To find the strain along [11-20] under uniaxial stress at which SnSe2 (CdI2 type) has a volume per atom of 25.837 Å³ (within 0.010 Å³), I ran a series of MACE-MPA-0+D3(BJ) calculations in MACE. The available settings are limited to 0, +0.5, +1 and +1.5 %, so the answer has to be taken from among these.

At 0 %, the calculation gives 25.770 Å³.

At this point the result is too low. It is known that stretching a crystal usually gives it more volume, so the search moves to +1 %. This gives 25.870 Å³.

Linearly, the target would be reached at about +0.67 %. The nearest setting available is +0.5 %, and it yields 25.819 Å³.

The search ends without a suitable setting. The target of 25.837 Å³ lies between the results for +0.5 % and +1 %, which are neighbouring settings, but neither result falls within the tolerance. The closer of the two is +0.5 %, with 25.819 Å³. A linear interpolation between the two results reaches the target at roughly +0.68 %.